Which of 13 crystals of space group P4/m has a density of states near the Fermi level of 0.59 states/eV per atom, within 0.03 states/eV per atom? Candidates are calculated one by one with PBEsol in VASP.

Below, the mean nearest-neighbour distance of each candidate, taken from earlier calculations.

| candidate | mean nearest-neighbour distance (Å) |
|---|---|
| Al5CoRh4 | 2.5227 |
| CaTiB4C4 | 1.7138 |
| Fe5Co4Pd | 2.4349 |
| SrZrB4C4 | 1.7509 |
| HfTi5Ge4 | 2.5887 |
| CaHfB4C4 | 1.7244 |
| Li2TaNbSe6 | 2.5914 |
| CaZrB4C4 | 1.7304 |
| Sr2NbWO6 | 2.1437 |
| VCrNi8 | 2.4462 |
| Al5Rh4Ir | 2.5731 |
| Sr2NbSnO6 | 2.1319 |
| HfTi5Si4 | 2.5137 |

Earlier results for crystals of space group P4/m show that a larger mean nearest-neighbour distance mostly goes with a higher density of states near the Fermi level. This guides the choice.

The first candidate is SrZrB4C4. Its density of states near the Fermi level comes out as 0.10 states/eV per atom. Too low. A crystal with a larger mean nearest-neighbour distance comes next: Sr2NbWO6, at 2.1437 Å. It gives 0.24 states/eV per atom. Below target, so VCrNi8 is chosen for its larger mean nearest-neighbour distance of 2.4462 Å. It yields 1.30 states/eV per atom. Above target, so Fe5Co4Pd is chosen for its smaller mean nearest-neighbour distance of 2.4349 Å. It yields 0.95 states/eV per atom. No match was found. Given the rule that guided the search and the values found so far, the mean nearest-neighbour distance of the wanted crystal should fall between 2.1437 Å and 2.4349 Å. Every untried candidate lies outside that range. The nearest value came from Sr2NbWO6, at 0.24 states/eV per atom.